### Finding the biaxial strain in the (001) plane that gives Ir (fcc) a chosen mean nearest-neighbour distance

The question is which biaxial strain in the (001) plane brings the mean nearest-neighbour distance of Ir (fcc) to 2.6756 Å, within 0.0020 Å. Runs with MEAM in LAMMPS are used to find it. The search is restricted to -1.5, 0, +1.5 and +3 %, since runs are possible at these settings alone.

The initial setting is +3 %. It gives 2.7224 Å.
The last result was too high. The correction follows from the fact that stretching a crystal usually moves its atoms apart. The next run was made at +1.5 %. This gave 2.7186 Å.
The change was in the right direction but insufficient. The search continues at -1.5 %, which yields 2.6746 Å.
With this result, the target of 2.6756 Å is met within the tolerance. The search is complete.